Aim: find the biaxial strain in the (110) plane at which TiO2 (I4_1/amd) has a volume per atom of 11.85 Å³, within 0.02 Å³. Method: RPBE, run in SIESTA 5.4.2. No setting other than -3, -2, -1 and 0 % can be run.

Starting at -2 %, the value comes out at 11.74 Å³. The value so far is too low. Since stretching a crystal usually gives it more volume, the next setting is 0 %, on the side this points to. It gives 11.97 Å³. A straight line through the two latest points meets the target at roughly -1.0 %. Next is -1 %, the nearest available, giving 11.86 Å³. That meets the target of 11.85 Å³ within the tolerance, so no further runs are needed.